# Determination of the pressure giving a set mean nearest-neighbour distance for Y2GaInO6 (P-6m2)

The pressure is sought at which the mean nearest-neighbour distance of Y2GaInO6 (P-6m2) comes to 2.066 Å, within 0.003 Å. The mean nearest-neighbour distance is calculated with MACE-MPA-0 in MACE 0.3.16. Only the settings 0, 4, 8, 12 and 16 GPa are available for calculation.

Starting at 0 GPa: 2.082 Å. The value so far is too high. Since pressure usually brings the atoms closer together, the next setting is 4 GPa, on the side this indicates. It gives 2.065 Å. The result lies within the tolerance around the target 2.066 Å. The search stops after two runs. For exactly 2.066 Å, interpolation between runs points to about 3.76 GPa.